Matching a target mean nearest-neighbour distance within crystals of space group P2/m

Which of 12 crystals of space group P2/m reaches a mean nearest-neighbour distance of 2.5906 Å, within 0.0300 Å? PET-OMat-S calculations in UPET test one candidate at a time.

Each candidate's mean atomic mass is known beforehand and listed below.

\begin{tabular}{lr}
\hline
candidate & mean atomic mass (u) \\
\hline
MgZnC2N4 & 21.2 \\
Y3Sc2BN6 & 37.6 \\
Zr6HfTiN8 & 55.4 \\
Co3Ni4Pt & 75.8 \\
Co2CuAg3 & 84.2 \\
Al3CoNi2 & 42.9 \\
TaMo7 & 106.6 \\
GeBiSbTe4 & 130.5 \\
ScAlSeS2 & 43.0 \\
Hf2VN3 & 75.0 \\
SrCaN & 47.2 \\
Ir2RuWO8 & 66.4 \\
\hline
\end{tabular}

Earlier results for crystals of space group P2/m show that a higher mean atomic mass mostly goes with a larger mean nearest-neighbour distance, which guides the choice.

Starting with Ir2RuWO8, the calculated mean nearest-neighbour distance is 1.9756 Å. To go up, the next choice is TaMo7, whose mean atomic mass of 106.6 u is higher. It gives 2.7291 Å. This is too high. The next candidate should have a lower mean atomic mass. Co2CuAg3, at 84.2 u, gives 2.5975 Å. This crystal fits the target, so the search stops here.